**Finding the biaxial strain in the (10-10) plane at which CdHgTeS (R3m) reaches a wanted density**

This search targets a density of 6.88 g/cm³ (within 0.01 g/cm³) for CdHgTeS (R3m), varying the biaxial strain in the (10-10) plane. All runs use Stillinger-Weber in LAMMPS 22 Jul 2025. Runs can be performed at -1.5, -0.75, 0, +0.75 and +1.5 %, but not at any intermediate setting.

Starting at +0.75 %, we obtain 6.72 g/cm³. The value we have is too low, and stretching a crystal usually lowers its density. This places the next run at 0 %, which returns 6.77 g/cm³. A straight line through the last two runs reaches the target at about -1.65 %. The nearest available setting, -1.5 %, gives 6.88 g/cm³. This lies within the tolerance, which completes the search.